**Screening crystals of space group I-4m2 for a given isotopically pure lattice thermal conductivity at 300 K**

This section describes a search among 9 crystals of space group I-4m2 for an isotopically pure lattice thermal conductivity at 300 K of 10.0 W/(m K), within a tolerance of 1.0 W/(m K). Each candidate was calculated in turn with PBEsol as implemented in VASP 6.6.1. From earlier calculations, the Debye temperature of each candidate is known. We list these values here.

```
candidate,elastic Debye temperature (K)
Al3AsP2,469.1
ZrHfSi2O8,643.2
GaIn2Sb3,207.7
In3AsP2,273.5
MgZn2SeS2,312.4
ZnCd2Te3,178.0
Ga3AsP2,394.6
Al2GaAs2P,394.6
AlGa2AsP2,412.1
```

The choice is guided by earlier results for crystals of space group I-4m2: those with a higher Debye temperature mostly also have a higher isotopically pure lattice thermal conductivity at 300 K. Starting with MgZn2SeS2, we obtain an isotopically pure lattice thermal conductivity at 300 K of 12.6 W/(m K). The value lies above the target. A crystal with a lower Debye temperature is therefore next: In3AsP2, whose Debye temperature is 273.5 K. It gives 32.2 W/(m K). With In3AsP2, the result went the wrong way, which means the Debye temperature is not all that counts. We nevertheless continue the search. Since the result is too high, we moved to a lower Debye temperature and calculated ZnCd2Te3 (178.0 K), obtaining 5.0 W/(m K). Fitting a straight line to the last two results gives a Debye temperature of about 195.6 K for the target. The next candidate is GaIn2Sb3 (207.7 K), the nearest one remaining, which gives 9.5 W/(m K). With this result, the crystal is identified after four runs.